# The mean nearest-neighbour distance of CsRbCl2 (P-3m1) as a function of the thickness of a film with (10-10) faces

The question here is which thickness of a film with (10-10) faces brings the mean nearest-neighbour distance of CsRbCl2 (P-3m1) to 3.16 Å within 0.01 Å, and we address it with PET-OMAD-S in UPET. Because the runs could be performed only at 4, 8, 12 and 16 Å, the search for the wanted value is restricted to these settings.

The search opens with a run at 16 Å, which gives 3.25 Å. With the first run at a limit of the range and its value too high, the search could move in one direction only. It turned next to 12 Å, and the result was 3.23 Å.

Since the last change was in the right direction but too small, we go further to 4 Å and obtain 3.16 Å. The result falls within the tolerance, which ends the search after three runs.